Searching films with (110) faces that contain nitrogen for a given surface energy

Find, among 10 films with (110) faces that contain nitrogen, one with a surface energy of 1.07 J/m² within 0.05 J/m². Each candidate is calculated in turn with SevenNet-0 in SevenNet. Below, mean nearest-neighbour distance for each candidate, taken from earlier calculations.

| candidate | crystal structure | film | mean nearest-neighbour distance (Å) |
|---|---|---|---|
| HfN(110) | rock salt | 9.6 Å | 2.1854 |
| ZrTiCN(110) | P4/mmm | 4.5 Å | 2.0831 |
| AlN(110) | zinc blende | 10.8 Å | 1.8677 |
| TiN(110) | rock salt | 9.0 Å | 2.0528 |
| Y2Sc2InN5(110) | I4/mmm | 7.1 Å | 2.2717 |
| YScInN3(110) | I4mm | 4.7 Å | 2.2227 |
| FeN(110) | zinc blende | 5.9 Å | 1.7627 |
| YInN2(110) | P4/mmm | 4.8 Å | 2.3499 |
| Nb5CN4(110) | I4/m | 14.8 Å | 2.1275 |
| Sc2InN3(110) | I4/mmm | 4.5 Å | 2.1399 |

Earlier results for films with (110) faces that contain nitrogen show that a larger mean nearest-neighbour distance mostly goes with a lower surface energy. This guides the choice.

1. First, ZrTiCN(110). Its surface energy comes out as 1.26 J/m².
2. To bring the value down, we choose a larger mean nearest-neighbour distance. Nb5CN4(110) has 2.1275 Å and gives 1.06 J/m².

So Nb5CN4(110) is the crystal sought: 1.06 J/m², found after two runs.